Which of 9 crystals of space group R-3c that contain oxygen has a density of 7.06 g/cm³, within 0.10 g/cm³? I calculate the density with PET-OMat-S in UPET 0.3.1, one candidate at a time.

For every candidate I already know the mean atomic mass, as the following table shows.

\begin{tabular}{lr}
\hline
candidate & mean atomic mass (u) \\
\hline
SrHfO3 & 63 \\
ScCoO3 & 30 \\
TaHO3 & 46 \\
LiNbO3 & 30 \\
Cr2O3 & 30 \\
LaGaO3 & 51 \\
KBiO3 & 59 \\
SrSnO3 & 51 \\
FeBO3 & 23 \\
\hline
\end{tabular}

Earlier results for crystals of space group R-3c that contain oxygen show that those with a higher mean atomic mass mostly have a higher density. I use this to guide my choice.

The first candidate is Cr2O3. Its density comes out as 4.90 g/cm³. That is too low, so I turn to a crystal with a higher mean atomic mass: LaGaO3, whose mean atomic mass is 51 u. It gives 6.99 g/cm³. This crystal meets the requirement, so no further candidates need to be checked.